### A target minimum direct gap among crystals that contain tin

Among 11 crystals that contain tin, find one with a minimum direct gap of 1.398 eV to within 0.070 eV. Each candidate needs its own r2SCAN+rVV10 calculation in VASP. The structures were relaxed beforehand with rev-vdW-DF2. The known values of mean atomic mass for the candidates are as follows.

```
candidate          mean atomic mass (u)
TiSn3Se5S3 (P3m1)                    75
ZnSn3O4 (R3m)                        61
GeSnO2 (P4mm)                        56
HfSnO3 (R-3)                         69
GeSnO2 (Pmn2_1)                      56
PbSnS2 (Pmn2_1)                      98
ZnSnO2 (Cmc2_1)                      54
SrSnO2 (P4mm)                        60
Sn2SeS3 (P3m1)                       69
Zr2Sn2Se7S (P3m1)                    84
SnBiSbTe4 (R3m)                     137
```

For crystals that contain tin, earlier results link mean atomic mass and minimum direct gap. Where the mean atomic mass is higher, the minimum direct gap is mostly smaller. That steers the search. The first candidate is GeSnO2 (Pmn2_1). Its minimum direct gap comes out at 2.450 eV. That is too high. So we pick a crystal with a higher mean atomic mass: Zr2Sn2Se7S, whose mean atomic mass is 84 u. It gives 1.074 eV. A straight line through the last two results puts the target at a mean atomic mass of about 77 u. Of the candidates left, TiSn3Se5S3 comes nearest, at 75 u, and it gave 0.608 eV. So TiSn3Se5S3 moved us away from the target. The rule of thumb fails here, and the mean atomic mass is not the whole story. The search goes on. A lower mean atomic mass should bring the value up. So we try SrSnO2, at 60 u. The result is 1.440 eV. This crystal meets the target of 1.398 eV. The search is complete.